The question is at which biaxial strain in the (001) plane the band gap of ZnSiN2 (Pna2_1) reaches 3.73 eV, within 0.01 eV. I answered it with r2SCAN calculations in VASP 6.6.1. We can only run the calculations at -0.5, 0, +0.5 and +1 %.

Starting at +0.5 % gives 3.82 eV. The value lies above the target. To learn which way to go, a second run was made at +1 %, giving 3.73 eV. That is close enough to 3.73 eV, so no further runs are needed.